To answer at which share of Na replaced by K the lattice parameter a of NaI (rock salt) reaches 6.41 Å within 0.03 Å, runs with PBEsol in Quantum ESPRESSO are carried out. Within this work, runs are possible at 0, 25, 50, 75 and 100 % and at no other settings.

A first run is made at 100 % and gives 6.98 Å. A value that is too high at an end of the range leaves just one direction to go. So the search moves to 50 %. This run gives 6.74 Å. The direction was right but the step too small, so the run continues further at 0 %, which yields 6.41 Å. This is within the tolerance, so the search ends here.